Finding the pressure that gives MgZn2O3 (P-3m1) the wanted mean nearest-neighbour distance

Let's find which pressure brings the mean nearest-neighbour distance of MgZn2O3 (P-3m1) to 2.0836 Å, within 0.0020 Å. The calculations use PBE+D4 in the unnamed code. We can only run the calculation at a fixed set of settings, namely 0, 3, 6, 9 and 12 GPa.

Starting at 0 GPa, the result is 2.1267 Å.

The current value is too high. It is known that pressure usually brings the atoms closer together. Following that, the next setting is 3 GPa, with a result of 2.1144 Å.

The last step helped but didn't get us there, so we push on to 6 GPa, which gives 2.1031 Å.

A straight line through the last two results hits the target at roughly 11.2 GPa. The nearest setting to that is 12 GPa, which gives 2.0825 Å.

That is within the tolerance, so the search ends here, after four runs.

Here are all the runs described above, in the order they were made.

```json
[
  {"pressure (GPa)": 0, "mean nearest-neighbour distance (Å)": 2.1267},
  {"pressure (GPa)": 3, "mean nearest-neighbour distance (Å)": 2.1144},
  {"pressure (GPa)": 6, "mean nearest-neighbour distance (Å)": 2.1031},
  {"pressure (GPa)": 12, "mean nearest-neighbour distance (Å)": 2.0825}
]
```